I search for the biaxial strain in the (100) plane that gives Hf2TiVO8 (Cm) an in-plane stress of 4.659 GPa, within 0.500 GPa. The runs use PBEsol in the unnamed code. Keep in mind that the setup allows -2, -1, +1 and +2 % and nothing else.

The first run, at -1 %, gives -2.642 GPa. At this point the result is too low, and more stretching needs more tensile stress. That points to +1 %, and the run there gives 2.537 GPa.

The linear estimate from the last two runs puts the target at about +1.8 %. At +2 %, the closest setting I can use, the value is 4.937 GPa. That is within the tolerance, and the search stops here.